We calculate the mean nearest-neighbour distance of 13 crystals of space group P31m one after another, with MACE-MPA-0 in MACE, until one lands within 0.0300 Å of 2.4726 Å.

Already known for each candidate is the mean atomic mass, listed here:

\begin{tabular}{lr}
\hline
candidate & mean atomic mass (u) \\
\hline
Al3B3Sb2PN3 & 35.8 \\
Mg3Cd3SeS5 & 54.1 \\
Ga6As3P2N & 59.9 \\
Al3Ga2InAs6 & 65.4 \\
Ga6Sb3As2P & 80.4 \\
Zn3Be3Te2Se3S & 62.3 \\
MgCd5O6 & 56.9 \\
Al3Ga2InN6 & 34.9 \\
NaLi2Ga3Se3S3 & 48.3 \\
Ta5SiC6 & 83.7 \\
Al3Ga2InP6 & 43.4 \\
Si6GeC5 & 25.1 \\
Al2GaB3N6 & 20.0 \\
\hline
\end{tabular}

For crystals of space group P31m, earlier results link a higher mean atomic mass to a larger mean nearest-neighbour distance in most cases. The search uses this to pick candidates.

The search begins with Zn3Be3Te2Se3S, whose mean nearest-neighbour distance is 2.3291 Å. The result stays under the target. The next candidate, Al3Ga2InAs6, has a higher mean atomic mass (65.4 u) and gives 2.4983 Å. The result matches the target of 2.4726 Å within the tolerance. This is the crystal the search looks for.